Target: a band gap of 5.9 eV, within 0.1 eV, among 13 crystals that contain aluminium. Calculations are PBE+D3(BJ) in Quantum ESPRESSO, one candidate per run. Geometries: relaxed earlier with PBE, then kept fixed for these calculations.

I list the known mean atomic mass of every candidate here:

| candidate | structure | mean atomic mass (u) |
|---|---|---|
| Al3Cu2 | P-3m1 | 41.6 |
| AlB2N3 | Cm | 15.1 |
| AlGaInSb3 | P-4m2 | 96.1 |
| LiAlSe2 | R3m | 48.0 |
| AlGa6Sb4As3 | R3m | 82.7 |
| Al3AsP2 | Cm | 36.3 |
| Al4Sb2AsP | Pm | 57.2 |
| Al2O3 | R-3c | 20.4 |
| Al3InP4 | P-43m | 40.0 |
| AlGaO3 | C2/m | 28.9 |
| Al4In3As3P4 | R3m | 57.2 |
| AlBi3O6 | R3 | 75.0 |
| Al2InP3 | Pmm2 | 43.6 |

Among crystals that contain aluminium, a higher mean atomic mass has mostly gone with a smaller band gap in earlier results, so I let that guide the choice. The first candidate is AlBi3O6, and its band gap comes out as 2.3 eV. Too low. I moved to Al2O3, whose mean atomic mass is lower (20.4 u), and got 5.9 eV. That matches 5.9 eV within tolerance, so I have my crystal.